Li2Te (antifluorite): lattice parameter a against share of Li replaced by Na

Task: find the share of Li replaced by Na at which Li2Te (antifluorite) has a lattice parameter a of 6.682 Å, within 0.040 Å. The runs use PBEsol in Quantum ESPRESSO 7.5. Runs are possible only at 0, 25, 62.5, 75 and 100 %.

The calculation at 75 % comes first. It gives 7.097 Å. This is above the target. With only one run, the direction is unclear. So we also run at 25 %. The result is 6.707 Å. This is within the tolerance. The search ends.